### Search among crystals of three elements for a target band gap

The question was which of 8 crystals of three elements had a band gap of 2.447 eV, within 0.100 eV. It was answered by PBEsol+D3(BJ) calculations in GPAW, one candidate after another. All crystal structures came from an earlier relaxation with PBE.

Each candidate's mean atomic mass was known beforehand, as listed here.

| candidate | mean atomic mass (u) |
|---|---|
| AlGaO3 (R32) | 28.9 |
| SrSb2O6 (P-31m) | 47.5 |
| Ga3As2N (Imm2) | 62.2 |
| GaIn3Sb4 (Cm) | 112.7 |
| KInF4 (I4/mcm) | 38.3 |
| KGaF4 (I4/mcm) | 30.8 |
| In2CO (R-3m) | 64.4 |
| GaInSb2 (P3m1) | 107.0 |

Candidates were chosen using a trend seen in earlier results for crystals of three elements, where a higher mean atomic mass mostly came with a smaller band gap.

KGaF4 was taken as the first candidate. Its band gap was 4.654 eV. Being too high, this pointed to a crystal with a higher mean atomic mass. The choice was Ga3As2N, with 62.2 u, and it gave 0.000 eV. From the last two results, a straight line pointed to a mean atomic mass of about 45.7 u. The remaining crystal closest to this was SrSb2O6, with 47.5 u. Its result was 2.626 eV. No crystal was found. Over three runs, the computed values, together with the search rule, narrowed the expected mean atomic mass to the range from 47.5 u to 62.2 u. No untried candidate lay in this range. The closest computed value was 2.626 eV, for SrSb2O6.